A crystal with a given volume per atom among crystals of space group P4mm

Which of 9 crystals of space group P4mm has a volume per atom of 22.82 Å³, within 0.30 Å³? The volume per atom is calculated with PBE+D3(BJ) in VASP, one candidate at a time. Known mean atomic mass of each candidate:

```
candidate	mean atomic mass (u)
InCuCl2F2	47.88
Bi2IBrO2	109.46
Zn2CdSn3O6	57.94
Mg3CdO4	31.17
Cu2ICl	72.36
CaZnSn2O4	50.86
GaHgO2	75.58
Fe2AsI	78.38
CuSn5O6	62.76
```

Earlier results for crystals of space group P4mm show that those with a higher mean atomic mass mostly have a larger volume per atom. This guides the choice.

Start with CaZnSn2O4: 15.06 Å³.

The result is too low. Bi2IBrO2, with the higher mean atomic mass of 109.46 u, follows and gives 22.69 Å³.

Bi2IBrO2 meets the target with 22.69 Å³, after two runs.